Search for a given minimum direct gap among crystals of two elements

The question addressed here is which of 10 crystals of two elements has a minimum direct gap of 4.102 eV, within 0.200 eV. The minimum direct gap is calculated for one candidate at a time with LDA in ABINIT. Structural relaxation preceded these calculations and was performed with PBEsol. The mean atomic mass of each candidate is already known and is listed in the following table.

| candidate | mean atomic mass (u) |
|---|---|
| SiO2 (P4_12_12) | 20.0 |
| HfO2 (I4_1/amd) | 70.2 |
| AlN (wurtzite) | 20.5 |
| BeO (wurtzite) | 12.5 |
| Al4C3 (R-3m) | 20.6 |
| SiO2 (P3_121) | 20.0 |
| SiC (wurtzite) | 20.0 |
| Ga2O3 (R-3c) | 37.5 |
| SnO2 (I4_1/amd) | 50.2 |
| BN (zinc blende) | 12.4 |

For crystals of two elements, the minimum direct gap has been found in most cases to decrease as the mean atomic mass increases, which informs the selection of the next candidate.

The initial candidate, Al4C3, gives a value of 1.996 eV. This result is too low, so a crystal with a lower mean atomic mass is taken next: BN, whose mean atomic mass is 12.4 u. It gives 8.788 eV. Because this value is above the target, the next calculation concerns AlN, whose mean atomic mass is higher, at 20.5 u. It returns 4.211 eV. The value lies within the tolerance of the target, and the crystal sought has been identified after three runs.